The question here is at which biaxial strain in the (111) plane the volume per atom of LaAlO3 (cubic perovskite) reaches 10.905 Å³, within 0.040 Å³. We answer it with PBEsol calculations in VASP 6.6.1. We can run the calculation at -2.4, -1.2, 0, +1.2 and +2.4 %, and at no other setting.

At 0 %, the first calculation gives 10.726 Å³. The result so far is too low, and stretching a crystal usually gives it more volume. On that basis the search continues with +2.4 %, which returns 11.123 Å³. From the last two runs, a linear estimate gives about +1.1 %. At +1.2 %, the nearest available setting, the result is 10.923 Å³. The result lies within the tolerance, which completes the search after three runs.